In this example we ask at which biaxial strain in the (110) plane the minimum optical phonon frequency of Ba2ZrSnO6 (P4/mmm) reaches 72.9 cm⁻¹, within 1.0 cm⁻¹. We answer the question with calculations using PBEsol in VASP. The available settings are limited to 0, +1.2, +2.4 and +3.6 %, and the answer must be sought among these.

Our starting point is 0 %, which gives 82.3 cm⁻¹. Since the first run sat at the edge of the available settings and its value was too high, the remaining settings all lie on one side. Of these, +1.2 % is tried next and gives 73.4 cm⁻¹. The result meets the target of 72.9 cm⁻¹ within the tolerance, and no further runs are needed.